Calculations with r2SCAN in the unnamed plane-wave code are used to determine the share of Cd replaced by Mg at which CdHgS2 (R3m) attains a volume per atom of 25.0 Å³, to within 0.1 Å³. It should be kept in mind that the available settings are restricted to 0, 33.3, 66.7 and 100 %, and no calculation can be performed between or beyond them.

A first calculation at 0 % yields 25.7 Å³. The search began at an end of the available settings, where the result proved too high. With every remaining option on the opposite side, the natural next step was 66.7 %, and it produced 24.7 Å³. A linear estimate from the last two results places the target at about 47 %, so the next run is made at 33.3 %, the closest setting available, and gives 25.2 Å³. No available setting gives a result within the tolerance. The target 25.0 Å³ falls between the results for the neighbouring settings 33.3 % and 66.7 %, yet both remain too far from it. Of these, 33.3 % comes closest, at 25.2 Å³. Interpolating linearly between them, the target would be reached near 47 %.